### Reaching a target maximum zone-centre phonon frequency without LO shift in LiZnAs (half-Heusler) by varying the biaxial strain in the (001) plane

This study searches for the biaxial strain in the (001) plane that brings the maximum zone-centre phonon frequency without LO shift of LiZnAs (half-Heusler) to 351.56 cm⁻¹, to within 1.00 cm⁻¹, using PBEsol calculations in VASP 6.6.1. Only the settings -3, -2, -1 and 0 % were available for the runs.

The search begins at 0 %, with a result of 333.23 cm⁻¹. The opening run sat at one end of the available settings, and the value it produced was too low. The remaining candidates all lie on one side, so -1 % comes next. Its result is 342.29 cm⁻¹. A straight line through the last two runs reaches the target at about -2.0 %. The nearest available setting is -2 %, which gives 351.69 cm⁻¹. This meets the target of 351.56 cm⁻¹ within the tolerance, so the search stops after three runs.